**Finding the biaxial strain in the (001) plane that gives BaSr2Ti3O9 (P4/mmm) the wanted density**

The aim is to find the biaxial strain in the (001) plane at which BaSr2Ti3O9 (P4/mmm) reaches a density of 5.48 g/cm³, to within 0.01 g/cm³. We use PBEsol calculations, run in Quantum ESPRESSO. We can only run the calculation at -1.6, -0.8, 0, +0.8 and +1.6 %.

To begin with, we calculate at 0 % and get 5.53 g/cm³.

So far the result is too high. We know that stretching a crystal usually lowers its density, and that points the search toward +0.8 %. The run with +0.8 % gave 5.47 g/cm³.

That falls within the tolerance, which finishes the search after two runs.